To find the thickness of a hydrogen-capped film with (110) faces that brings the band gap of C (diamond) to 2.339 eV within 0.020 eV, runs with PBEsol in GPAW 26.7.0 are made at several settings. Runs could be performed at 5, 10.1, 15.1 and 20.1 Å and at no other settings.

At 10.1 Å, the first run yields 2.100 eV. With the result too low and no direction yet known, a second run is made at 15.1 Å, giving 2.022 eV. On the opposite side, at 5 Å, the value becomes 2.343 eV, the previous step having gone the wrong way. The result falls within the tolerance, which concluded the search.